The exercise asked at which strain along [010] under uniaxial stress the volume per atom of Al2Ru (Fddd) reached 13.963 Å³, within 0.020 Å³. Calculations with r2SCAN in the unnamed plane-wave code were used to answer it. Runs could be carried out only at 0, +1.2, +2.4 and +3.6 %, so the search was restricted to these settings.

The first run, at 0 %, gave 13.744 Å³.

At this stage the value was too low. It is known that stretching a crystal usually gives it more volume. The search therefore continued with +2.4 %, and the result was 13.964 Å³. This fell within the tolerance, so the search was complete after two runs.